Finding a crystal with a chosen band gap among crystals of space group I-42d that contain nitrogen

In this example we had 10 crystals of space group I-42d that contain nitrogen and wanted to find one with a band gap of 3.179 eV, within 0.070 eV. We calculated the band gap with LDA in VASP, one candidate at a time. The volume per atom of each candidate was already known from earlier calculations. We listed these values in the table below.

| candidate | volume per atom (Å³) |
|---|---|
| CuAsN2 | 10.81 |
| CaTiN2 | 13.58 |
| Hf2GeN4 | 12.28 |
| TiCdN2 | 13.36 |
| ZrSi2N4 | 10.25 |
| MgTiN2 | 12.11 |
| BeCN2 | 5.97 |
| BeGeN2 | 9.13 |
| CuPN2 | 9.25 |
| HfSi2N4 | 10.10 |

Our choice was guided by earlier results for crystals of space group I-42d that contain nitrogen. In those, a larger volume per atom had mostly come with a smaller band gap. Our first calculation was for TiCdN2, which gave 1.704 eV. The result was below the target. We therefore picked ZrSi2N4, with a smaller volume per atom of 10.25 Å³, and got 2.909 eV. A straight line through the last two results gave about 9.55 Å³ for the volume per atom we needed. The closest candidate still available was CuPN2, at 9.25 Å³, and it gave 1.853 eV. Here the rule of thumb failed: the result for CuPN2 was further from the target than before. Other things besides the volume per atom played a part, so we went on. We were below the target. Following the rule of thumb, we tried BeCN2, whose volume per atom of 5.97 Å³ is smaller. The result was 3.753 eV. The result was above the target. We therefore picked BeGeN2, with a larger volume per atom of 9.13 Å³, and got 3.109 eV. The value lay within the tolerance, so this crystal was the one, and the search was complete after five runs.